Among 15 crystals that contain gallium, we looked for a crystal with a maximum zone-centre phonon frequency without LO shift of 600.1 cm⁻¹, within 20.0 cm⁻¹. Each candidate was calculated separately with PET-OMat-S in UPET.

Earlier calculations had given the bulk modulus for every candidate. The values were as follows.

| candidate | structure | bulk modulus (GPa) |
|---|---|---|
| TiGa5Cu2 | I4/mmm | 93.6 |
| GaPt2Sb | Pmn2_1 | 125.7 |
| GaBO3 | R-3c | 177.3 |
| Al3Ga4As7 | R3m | 62.5 |
| MnGa4FeO8 | F-43m | 159.1 |
| Mn3GaN | Pm-3m | 152.3 |
| Ga2InBSb4 | P3m1 | 47.5 |
| Ga5In2Sb5As2 | Cm | 43.4 |
| YSc2GaN4 | Pmmm | 177.7 |
| GaInAs2 | R3m | 51.4 |
| AlGa2Co2 | P-3m1 | 132.4 |
| Al2GaAsP2 | Cm | 73.4 |
| GaNi2As | Pmc2_1 | 125.2 |
| ScGa3 | Cu3Au type | 72.3 |
| ScGaCu2Se4 | I-4 | 59.5 |

Among crystals that contain gallium, earlier results indicated that the maximum zone-centre phonon frequency without LO shift was mostly higher where the bulk modulus was higher. The search was guided by this. The search began with GaBO3. Its maximum zone-centre phonon frequency without LO shift was calculated as 1206.5 cm⁻¹. The result was above the target, and we moved to a lower bulk modulus with Al3Ga4As7 (62.5 GPa), which gave 365.5 cm⁻¹. From the last two results, a linear estimate pointed to a bulk modulus of about 94.5 GPa. Among the remaining candidates, TiGa5Cu2 was closest, with 93.6 GPa, and its result was 229.8 cm⁻¹. TiGa5Cu2 did not follow the rule of thumb, and its result ended further from the target. The bulk modulus therefore did not fully decide the outcome, and we carried on. With the result too low, we chose MnGa4FeO8, whose bulk modulus of 159.1 GPa was higher. Its calculation gave 663.9 cm⁻¹. A linear estimate from the last two results placed the target near a bulk modulus of 149.5 GPa. The closest remaining candidate was Mn3GaN (152.3 GPa), which gave 586.4 cm⁻¹. At 586.4 cm⁻¹, the result for Mn3GaN met the target of 600.1 cm⁻¹, and the search was complete after five runs.